Calculations with PBE+D2 in Quantum ESPRESSO 7.5 are made, one candidate after another, to find which of 9 crystals that contain aluminium reaches a formation energy of -0.483 eV/atom within 0.040 eV/atom.

Listed below is the mean nearest-neighbour distance of each candidate, as found in earlier calculations.

```
candidate  structure  mean nearest-neighbour distance (Å)
YSc2AlN4        Pmmm                                 2.19
Al3As2N         P3m1                                 2.17
Al3SbAs2        P3m1                                 2.48
Al3As2P         P3m1                                 2.40
ScAl2InN4      I-4m2                                 2.04
Al2SbAs          R3m                                 2.50
YAl3N4          Pmmm                                 2.08
YScAl2N4        Pmmm                                 2.19
YAlN2         P4/mmm                                 2.29
```

Within crystals that contain aluminium, earlier calculations show that a higher formation energy mostly accompanies a larger mean nearest-neighbour distance. Candidates are chosen with this in mind.

The search begins with Al3SbAs2. Its formation energy is calculated to be -0.312 eV/atom. As the result exceeds the target, the next candidate should have a smaller mean nearest-neighbour distance. Al3As2P, with 2.40 Å, gives -0.508 eV/atom. Its value lies within the tolerance, and this crystal is accordingly the one that was sought. The search required two runs.